Task: find the biaxial strain in the (0001) plane at which Mg2TiGeO6 (R3) has a mean nearest-neighbour distance of 1.9278 Å ± 0.0007 Å, using PBE in VASP 6.6.1. Only -0.5, 0, +0.5 and +1 % are available as settings for the runs.

A first calculation at 0 % yields 1.9177 Å. So far the result is too low, and stretching a crystal usually moves its atoms apart. The search therefore moves to +1 % and obtains 1.9274 Å. That meets the target 1.9278 Å within the tolerance. Search complete after two runs.